In3As2N (Imm2): volume per atom against biaxial strain in the (001) plane

Which biaxial strain in the (001) plane brings the volume per atom of In3As2N (Imm2) to 23.958 Å³? We accept results within 0.020 Å³. Each run is done with SIESTA 5.4.2 at the WC level. Runs are only possible at 0, +1, +2 and +3 %.

At +3 %, the first calculation gives 24.082 Å³.

The last result is too high. The relevant physics is that stretching a crystal usually gives it more volume. +2 % lies on the side this suggests. Its result is 23.953 Å³.

This matches 23.958 Å³ within the tolerance. No further runs are needed.

If exactly 23.958 Å³ is needed, interpolation points to about +2.04 %.